## Maximum zone-centre vibration frequency of ZnSe (zinc blende) as a function of share of Zn replaced by Hg

For ZnSe (zinc blende), the share of Zn replaced by Hg is sought that gives a maximum zone-centre vibration frequency of 215 cm⁻¹, with a tolerance of 2 cm⁻¹. All runs use PBEsol in VASP. The available settings are limited to 0, 25, 50, 75 and 100 %, and each run uses one of these.

The first run is made at 75 % and gives 196 cm⁻¹. The result lies below the target. A single run cannot indicate the direction of change, so a second is made at 25 %, returning 210 cm⁻¹.

Estimate (straight line through the last two runs): about 7 %. Next run at 0 %, nearest available. Result: 215 cm⁻¹. That lies within the tolerance, and no further runs are needed.